FeB4 (Pnnm): finding the biaxial strain in the (010) plane that gives a target in-plane stress

The aim is to find the biaxial strain in the (010) plane at which the in-plane stress of FeB4 (Pnnm) reaches -6.53 GPa, within 2.00 GPa. Calculations with PET-OMAD-S in UPET are used to answer this. Runs can be performed at -3, -1.5, +1.5 and +3 %, and at no settings in between.

The search begins at -3 %, with a result of -17.22 GPa. At this point the result is too low. It is known that more stretching needs more tensile stress. This points the search toward +1.5 %, where the value is 7.05 GPa.

A linear estimate from the last two results places the target near -1.0 %, so the next run is at -1.5 %, the closest available setting. It yields -7.85 GPa. This meets the target of -6.53 GPa within the tolerance, so the search stops after three runs.